Among 10 crystals of space group P-43m that contain antimony, one was sought with a volume per atom of 21.8 Å³, within 0.7 Å³. The PET-OMat-S calculations, run in UPET 0.3.1, took one candidate at a time. For each candidate, the mean atomic mass was known beforehand:

```
candidate    mean atomic mass (u)
In4Sb3As                      112
Y4Sb2Te3                      109
Si3Sb4                         82
In4Sb3P                       107
ZrTi3Co4Sb4                    80
B4SbN3                         26
Zr3TiCo4Sb4                    87
ErY3Ni4Sb4                     96
Al4Sb3P                        63
Ga4Sb3P                        84
```

Previous calculations on crystals of space group P-43m that contain antimony had shown a tendency for the volume per atom to be larger when the mean atomic mass was higher. That tendency guided which candidate came next.

The calculation for In4Sb3P, the first candidate, gave 33.8 Å³. That was too high, so the next candidate had a lower mean atomic mass: ZrTi3Co4Sb4, with 80 u. It gave 17.5 Å³. According to a linear estimate, the target corresponded to a mean atomic mass of about 87 u. The best match left was Zr3TiCo4Sb4, at 87 u, giving 18.5 Å³. The result fell short, so a crystal with a higher mean atomic mass came next. ErY3Ni4Sb4, at 96 u, gave 21.3 Å³. That was close enough to 21.8 Å³, so this crystal was the one the search had been looking for. It took four runs.